Choice of share of As replaced by P for a set band gap of K5AuAs2 (P6_3/mmc)

Which share of As replaced by P gives K5AuAs2 (P6_3/mmc) a band gap of 0.689 eV? The tolerance is 0.007 eV. Runs with revPBE in PySCF 2.15.1 settle this. The crystal structures had been relaxed beforehand with PBEsol. Each run must use one of the settings 0, 25, 50, 75 and 100 %.

Run one is at 0 %. It gives 0.596 eV. The first setting tried was the outermost one available. The value it produced was too low. Only one direction is left open. The next run uses 25 % and returns 0.625 eV. A linear estimate from the last two runs puts the target near 80 %. The run is made at 75 %, the closest setting. The result is 0.690 eV. This is close enough to the target. No further runs are needed.